At which biaxial strain in the (010) plane does the density of Ni2Pd2Si3Ge (Pm) come to 7.389 g/cm³, to within 0.004 g/cm³? Calculations with r2SCAN in VASP are used to find out. Runs are limited to -0.75, 0, +0.75 and +1.5 %.

Run 1 at 0 % gives 7.340 g/cm³. Given that the present value is too low and that stretching a crystal usually lowers its density, the appropriate next setting is -0.75 %. It gives 7.386 g/cm³. The deviation from the target is within the tolerance, which ends the search.